Let us ask at what volume per atom the pressure of As (fcc) equals −3.2 GPa, allowing a tolerance of 0.7 GPa. The answer comes from calculations with revPBE, made in VASP. For this question the available settings are 18.06, 18.845, 20.415, 21.2 and 21.986 Å³, and the answer must be drawn from among them.

The first run, at 18.845 Å³, gives 3.2 GPa. It helps here to recall that a smaller volume means a higher pressure. The value obtained so far is too high, so the next run uses 20.415 Å³, on the side this indicates, and yields −2.8 GPa. With this result inside the tolerance, the search is complete. It took two runs.